# Tuning the in-plane stress of ZrNbO4 (P-4m2) by biaxial strain in the (001) plane

Using PBE in CP2K 2026.2, we looked for the biaxial strain in the (001) plane at which the in-plane stress of ZrNbO4 (P-4m2) comes to 6.76 GPa, allowing a deviation of 1.00 GPa. The available runs are restricted to -2.4, -1.2, +1.2 and +2.4 %, and intermediate settings were not computed.

We started at −1.2 %, which gives −6.69 GPa. The value so far is too low, and since more stretching needs more tensile stress, the next run moved to +2.4 %, which gave 12.24 GPa. From a straight line through the two latest points, the target should lie at about +1.4 %. The closest setting, +1.2 %, gives 6.30 GPa. This lies within the tolerance around the target of 6.76 GPa, so the search ends after three runs.